A target band gap among crystals that contain zinc

Among 10 crystals that contain zinc, the aim is to find a crystal with a band gap of 6.49 eV, within 0.10 eV. Each candidate is calculated in turn, using PBE0@PBE in GPAW. These calculations start from structures relaxed in a preceding step with PBEsol.

For all candidates the mean atomic mass is known in advance, as the following table shows.

| candidate | structure | mean atomic mass (u) |
|---|---|---|
| ZnS | P3m1 | 48.72 |
| ZnGeN2 | Pmc2_1 | 41.51 |
| MgZn3Se4 | Pm | 67.04 |
| ZnCd2Te2Se | P3m1 | 104.06 |
| Na2ZnSe2 | Ibam | 53.86 |
| Zn2GeO3 | P6_3mc | 41.90 |
| Zn3CdTe2S2 | Cmm2 | 78.48 |
| ZnCdMo2O8 | P2 | 41.47 |
| Zn3P2O8 | P2_1/c | 29.70 |
| MgZnCd2Te4 | P222_1 | 103.11 |

The choice is guided by earlier results for crystals that contain zinc, where the band gap is mostly smaller when the mean atomic mass is higher.

Beginning with MgZnCd2Te4, the workflow obtains a band gap of 2.74 eV.

Since the result lies below the target, a crystal with a lower mean atomic mass is taken next: Zn3P2O8, at 29.70 u, which gives 6.46 eV.

Since the result lies within the tolerance around the target of 6.49 eV, this crystal is the one sought, and the search is complete.